Which of 12 crystals of four elements has a Fermi velocity of 7.012 ×10⁵ m/s, within 0.200 ×10⁵ m/s? We calculate the Fermi velocity with AM05 in VASP, one candidate at a time. The structures used here come from an earlier relaxation with PBE.

The mean atomic mass is already known for each candidate. The table lists it.

<table>
<tr><th>candidate</th><th>structure</th><th>mean atomic mass (u)</th></tr>
<tr><td>NbMoCN</td><td>P3m1</td><td>53.7</td></tr>
<tr><td>NbVCN</td><td>P3m1</td><td>42.5</td></tr>
<tr><td>TiNbCN</td><td>P3m1</td><td>41.7</td></tr>
<tr><td>SnPbBiP</td><td>R3m</td><td>141.5</td></tr>
<tr><td>TiCdNiCu</td><td>P4mm</td><td>70.6</td></tr>
<tr><td>LiTiNiCu</td><td>P4mm</td><td>44.3</td></tr>
<tr><td>TiZnNiCu</td><td>P4mm</td><td>58.9</td></tr>
<tr><td>ZnRhIrGe</td><td>F-43m</td><td>108.3</td></tr>
<tr><td>TaNbCN</td><td>P3m1</td><td>75.0</td></tr>
<tr><td>HfPdWSi</td><td>Pmmm</td><td>124.2</td></tr>
<tr><td>TiGaNiCu</td><td>P4mm</td><td>60.0</td></tr>
<tr><td>GePbBiP</td><td>R3m</td><td>129.9</td></tr>
</table>

Earlier results for crystals of four elements show that a higher mean atomic mass mostly goes with a higher Fermi velocity. This guides the choice.

For LiTiNiCu, the first candidate, the Fermi velocity is 3.120 ×10⁵ m/s.

This is too low. So the next crystal should have a higher mean atomic mass. We take GePbBiP, with mean atomic mass 129.9 u. It gives 6.859 ×10⁵ m/s.

This is the crystal we wanted. It took two runs.